**Setting the strain normal to the plane of In5AsP4 (R3m) through the biaxial strain in the (0001) plane**

The aim here is to find the biaxial strain in the (0001) plane at which In5AsP4 (R3m) has a strain normal to the plane of 1.66 %, within 0.20 %, using PBE calculations in VASP 6.6.1. Calculations can be carried out only at -3, -1.5, +1.5 and +3 %, so any answer is restricted to these settings.

The search begins with a run at -1.5 %. The result is 0.84 %. At this point the result is too low. It is known that a crystal that is stretched in a plane usually gets thinner across it, so the search moves to -3 %, obtaining 1.73 %. With this value inside the tolerance, the workflow finishes.